# Selection among crystals of four elements by minimum direct gap

Among 15 crystals of four elements, one with a minimum direct gap of 0.41 eV is sought. The tolerance is 0.10 eV. Calculations run one by one with VASP and r2SCAN. The following table shows the formation energy for each candidate. The values come from earlier calculations.

| candidate | structure | formation energy (eV/atom) |
|---|---|---|
| La2YAl3O9 | P4/mmm | -3.6487 |
| Y3Sc2BN6 | Cm | -1.5708 |
| Y2GaInO6 | R3 | -2.8613 |
| Al6GaAs6P | Cm | -0.6204 |
| Bi4PIO4 | C2/m | -0.9116 |
| AlGa3In4N8 | P3m1 | -0.4320 |
| MgZn2Hg2S5 | Imm2 | -0.7875 |
| YScBN3 | Imm2 | -0.9768 |
| ZrHfTi2O8 | P422 | -3.5785 |
| LaAlAg2O4 | C2/m | -2.1237 |
| TiSiGe2O8 | Cmmm | -2.4597 |
| YScGa6N8 | C2/m | -0.5870 |
| YSc4GaN6 | P2/m | -1.7700 |
| Sc4InBAs6 | P3m1 | -0.6214 |
| Cs2CaV4O12 | P4/mmm | -2.7058 |

Among crystals of four elements, a higher formation energy mostly goes with a smaller minimum direct gap. This rule comes from earlier results. It is used to pick the next candidate. The calculation for YScBN3 comes first. Its minimum direct gap is 1.15 eV. The target is lower. Hence AlGa3In4N8 is tried, whose formation energy is higher at -0.4320 eV/atom. Its value is 0.30 eV. If the last two results are joined by a straight line, the target corresponds to a formation energy of roughly -0.5025 eV/atom. Among those not yet calculated, YScGa6N8 (-0.5870 eV/atom) is nearest, and the result is 0.35 eV. This is the crystal sought. The search stops after three runs.